Target: a maximum zone-centre phonon frequency without LO shift of 450 cm⁻¹ for Al2GaP3 (P3m1), within 1 cm⁻¹. Setting varied: strain along [0001] under uniaxial stress. Each run is calculated with PBEsol in VASP 6.6.1. Calculations can be performed at -1.6, -0.8, 0, +0.8 and +1.6 % only.

The initial run is made at +0.8 % and gives 436 cm⁻¹.
With one result too low and no direction known, the next run goes to +1.6 %. It gives 433 cm⁻¹.
Wrong direction, so the next run is placed at 0 %, on the other side, with the result 441 cm⁻¹.
The last two runs define a straight line that meets the target at about −1.80 %. The nearest possible setting, −1.6 %, yields 450 cm⁻¹.
This value is close enough to the target, and the search stops here.